The search for a given formation energy among crystals that contain cadmium

This section searches 11 crystals that contain cadmium for one whose formation energy equals −2.3859 eV/atom, allowing a deviation of 0.0700 eV/atom. Each candidate is calculated separately in SevenNet with SevenNet-0.

The following table lists the volume per atom of the candidates, taken from earlier calculations.

| candidate | structure | volume per atom (Å³) |
|---|---|---|
| MgCd2Cu3P4 | P-42m | 18.59 |
| Sc3CdAg2Sn3 | Amm2 | 22.36 |
| Cd2SeS | F-43m | 28.09 |
| Zn6CdHgSe8 | Cm | 25.25 |
| Mg5CdO6 | C2/m | 10.35 |
| Cd7Te4Se2S | Cm | 32.90 |
| ZrHfCd2O6 | Fm-3m | 14.04 |
| Zn3Cd2O5 | R3m | 14.15 |
| SrCd | CsCl type | 34.03 |
| Cd2GeSnO6 | R3 | 12.71 |
| Zn5Cd3Se3S5 | Cm | 23.61 |

Among crystals that contain cadmium, a larger volume per atom has generally been found to accompany a higher formation energy in earlier results. The selection of candidates is guided accordingly.

Starting with Zn5Cd3Se3S5, the calculated formation energy is −0.6986 eV/atom. This value is too high, so a crystal with a smaller volume per atom is considered next: Mg5CdO6, whose volume per atom is 10.35 Å³. It gives −2.4048 eV/atom. The deviation from the target lies within the tolerance. This crystal is accordingly the one sought, found after two runs.